# Which biaxial strain in the (001) plane gives SnSiO4 (Cmmm) the wanted minimum direct gap

This exercise finds the biaxial strain in the (001) plane giving SnSiO4 (Cmmm) a minimum direct gap of 1.822 eV, within 0.020 eV. All runs are LDA calculations in SIESTA. The calculations can be set up for the following settings and no others: 0, +0.8, +1.6 and +2.4 %.

The search begins at 0 %, with a result of 1.961 eV. The first result, taken at an end of the range, was too high. This leaves only one direction open. Running with +0.8 % gives 1.824 eV. The run at +0.8 % gives 1.824 eV and meets the target. In total the search needed two runs.